## Finding the biaxial strain in the (10-10) plane that gives Sc (hcp) a target Fermi velocity

Here I determine, with r2SCAN calculations in VASP 6.6.1, the biaxial strain in the (10-10) plane at which Sc (hcp) has a Fermi velocity of 2.28 ×10⁵ m/s within 0.01 ×10⁵ m/s. Only the settings 0, +0.75, +1.5 and +2.25 % can be calculated here.

At 0 %, the first result is 2.37 ×10⁵ m/s. At the extreme setting used first, the computed value is too high. The remaining settings lie on a single side, and +1.5 % is taken next. It gives 2.28 ×10⁵ m/s. That is close enough to 2.28 ×10⁵ m/s: +1.5 % gives 2.28 ×10⁵ m/s. I needed two runs.